## Finding the right biaxial strain in the (001) plane for a chosen density in Al2NiRu (P4/mmm)

The goal is a density of 7.268 g/cm³ for Al2NiRu (P4/mmm), give or take 0.010 g/cm³. The question is what biaxial strain in the (001) plane gets there. We use PBEsol calculations in Quantum ESPRESSO 7.5 to find out. Runs were possible at a fixed set of settings only. These were -3, -2, -1 and 0 %.

The search begins at -3 %, with a result of 7.340 g/cm³. It is known that stretching a crystal usually lowers its density. With the value too high, the search turns to -2 %. The result there is 7.261 g/cm³. That meets the target of 7.268 g/cm³, so the search is over. Exactly 7.268 g/cm³ would lie near -2.09 %, if we interpolate between the runs.